Which of 14 crystals of space group P-3m1 has a mean nearest-neighbour distance of 2.9664 Å, to within 0.0300 Å? I answer it with rVV10 in the unnamed code, one candidate after another.

Each candidate's mean atomic mass, already known beforehand, is in the table below.

\begin{tabular}{lr}
\hline
candidate & mean atomic mass (u) \\
\hline
Ti3Se2S4 & 47.8 \\
PtSnSe4 & 104.9 \\
V2Pd3S8 & 52.1 \\
Ti2Pb2Te5 & 127.6 \\
PtSn3Te8 & 131.0 \\
InHgB2C2 & 60.2 \\
Hf3NbS8 & 73.7 \\
FeBrCl & 57.1 \\
Zr3Se2S4 & 62.2 \\
BiTe & 168.3 \\
Hf3VS8 & 70.2 \\
Hf3Se2S4 & 91.3 \\
CdGe2Br6 & 81.9 \\
ZrMo2Sn2S10 & 56.1 \\
\hline
\end{tabular}

I let earlier results for crystals of space group P-3m1 guide the choice. In those, the mean nearest-neighbour distance is mostly larger where the mean atomic mass is higher.

I start with ZrMo2Sn2S10, which gives 2.5434 Å. Too low, so I move to a higher mean atomic mass. PtSnSe4 has 104.9 u and comes out at 2.6788 Å. The value is too low. Next is PtSn3Te8, with a higher mean atomic mass of 131.0 u, and it gives 3.0014 Å. A straight line through the last two results puts the target at a mean atomic mass of about 128.2 u. Of the crystals left, Ti2Pb2Te5 comes nearest (127.6 u), and it gives 2.9455 Å. It falls within the tolerance, so this crystal is the one, found after four runs.